Which strain along [1-100] under uniaxial stress gives SiGe3 (P3m1) a uniaxial stress of 3.0 GPa, within 0.3 GPa? Calculations with PBEsol in GPAW settle this. The workflow accepts only -2.4, -1.2, +1.2 and +2.4 % as settings, so the answer has to come from this list.

At +1.2 %, the first calculation yields 1.5 GPa.

So far the result is too low. We know that more stretching needs more tensile stress, so the next run uses +2.4 % and gives 3.1 GPa.

That is close enough to the target of 3.0 GPa, and the search ends.